Target: a surface energy of 0.62 J/m², tolerance 0.08 J/m², among 14 films with (010) faces. The calculations use SevenNet-0+D3(BJ) in SevenNet and treat one candidate at a time. Earlier calculations give the mean nearest-neighbour distance of each candidate:

```
candidate	crystal structure	film	mean nearest-neighbour distance (Å)
Nb2O5(010)	Pmmn	19.3 Å	1.88
Al2SiGeO7(010)	Cm	11.8 Å	1.72
CsPbBr3(010)	Pnma	9.1 Å	3.01
GaIn2As3(010)	Cc	6.3 Å	2.51
TiGeO4(010)	Cmmm	9.6 Å	1.89
HfGeO4(010)	Cmmm	10.0 Å	1.94
Ga2InAs3(010)	Imm2	18.3 Å	2.48
TaAlO4(010)	Pbcn	16.9 Å	1.86
YTaO4(010)	P2/c	10.8 Å	1.97
GaIn4Sb3As2(010)	Cm	4.4 Å	2.65
Ta2O5(010)	Cmmm	19.7 Å	1.94
NbNO(010)	P2_1/c	5.0 Å	1.91
Al2GaSb3(010)	Imm2	6.5 Å	2.64
HfO2(010)	P2_1/c	5.2 Å	1.98
```

In films with (010) faces, a larger mean nearest-neighbour distance usually comes with a lower surface energy, according to earlier results. The search relies on this.

1. The first candidate is TaAlO4(010), with a surface energy of 1.54 J/m².
2. That is too high, so the next candidate has a larger mean nearest-neighbour distance: Ga2InAs3(010), at 2.48 Å. It gives 0.72 J/m².
3. The last two results, joined by a straight line, call for a mean nearest-neighbour distance near 2.56 Å. Among the candidates left, GaIn2As3(010) at 2.51 Å comes nearest and gives 0.67 J/m².

That is within the tolerance, so this crystal is the one sought. The search stops here.